**Choice of pressure for a target density of Cu2PbPN (P4/mmm)**

Runs with PBE in GPAW determine at which pressure the density of Cu2PbPN (P4/mmm) comes to 7.80 g/cm³, within 0.04 g/cm³. Only the settings 0, 2, 4 and 6 GPa are accessible to the calculations.

A first run at 0 GPa gives 7.69 g/cm³. As the value is too low and pressure raises the density, the next run uses 2 GPa. The result is 7.88 g/cm³. The target of 7.80 g/cm³ lies between the results for 0 GPa and 2 GPa, which are neighbouring settings, yet neither result is within tolerance. The search ends without a match. The nearest result, 7.88 g/cm³, comes from 2 GPa. Linear interpolation places the target at about 1.2 GPa.